The task is to find the biaxial strain in the (100) plane at which the density of ZrHf3Se8 (C2/m) reaches 7.283 g/cm³, within 0.020 g/cm³. PET-OMat-S+D3(BJ) calculations in UPET provide the answer. The available runs cover -2, -1, 0, +1 and +2 % and no settings in between.

We start at -2 % and obtain 7.389 g/cm³.

The current result is too high, and stretching a crystal usually lowers its density. The search therefore tries -1 % next and obtains 7.278 g/cm³.

That meets the target of 7.283 g/cm³ within the tolerance, and the search stops.